Task: find the pressure at which the maximum zone-centre phonon frequency without LO shift of Al2InAs2P (I-4m2) reaches 399.1 cm⁻¹, within 0.5 cm⁻¹. Each run calculates the maximum zone-centre phonon frequency without LO shift with PBEsol in the unnamed code. The available settings are 0, 0.5, 1 and 2 GPa. Runs at other settings are not possible.

A first run at 0 GPa yields 396.7 cm⁻¹. The first run used an end of the available range and gave a value below the target. Only settings on one side remain, so 0.5 GPa is run next. It gives 399.4 cm⁻¹.

This is within the tolerance, so the search ends. Interpolation between the runs puts an exact 399.1 cm⁻¹ at about 0.444 GPa.